### Target transverse strain of SiO2 (Ima2): search over the strain along [100] under uniaxial stress

The aim is to find the strain along [100] under uniaxial stress at which the transverse strain of SiO2 (Ima2) reaches -1.12 % within 0.10 %. Each run uses PET-OMAD-S in UPET 0.3.1. Only the settings -2, -1, +1 and +2 % are available for calculation.

The search starts at -2 %, which gives 0.90 %. The search has so far given a value that is too high. We used the fact that a crystal that is stretched in one direction usually shrinks across it to choose the next setting. That setting is -1 %. The result is 0.44 %. Drawing a straight line through the last two runs gives about +2.4 %. At +2 %, the nearest available setting, the result is -1.07 %. This is within the tolerance. The search is complete.